# Crystals that contain mercury screened by formation energy

The target was a formation energy of -0.79 eV/atom, within 0.02 eV/atom, among 11 crystals that contain mercury. Each candidate was calculated separately with PBEsol in the unnamed code. Earlier calculations had already given the mean nearest-neighbour distance of every candidate. These values were as follows.

\begin{tabular}{lrr}
\hline
candidate & structure & mean nearest-neighbour distance (Å) \\
\hline
Zn2CdHgSe4 & R3m & 2.51 \\
Cd2Hg2Te3Se & P3m1 & 2.75 \\
CdHgSn2S4 & P3m1 & 2.67 \\
Hg4TeS3 & P-43m & 2.59 \\
Hg4Te3S & P-43m & 2.67 \\
Be2CdHgS4 & P3m1 & 2.23 \\
ZnNi2HgSb4 & P-3m1 & 2.62 \\
ZnCd3HgSe5 & Cm & 2.56 \\
AlCu5Hg2 & I4/mmm & 2.56 \\
CoHgPb2O4 & P4/mmm & 2.17 \\
ZnHgSeS & Pmm2 & 2.42 \\
\hline
\end{tabular}

Among crystals that contain mercury, a larger mean nearest-neighbour distance had mostly gone with a higher formation energy in earlier results, and the candidates were chosen accordingly.

Calculation began with Hg4TeS3, whose formation energy came out at -0.16 eV/atom. A result that high called for a smaller mean nearest-neighbour distance. The next candidate, CoHgPb2O4, with a mean nearest-neighbour distance of 2.17 Å, gave -0.79 eV/atom. This was the crystal that had been looked for, and the search ended.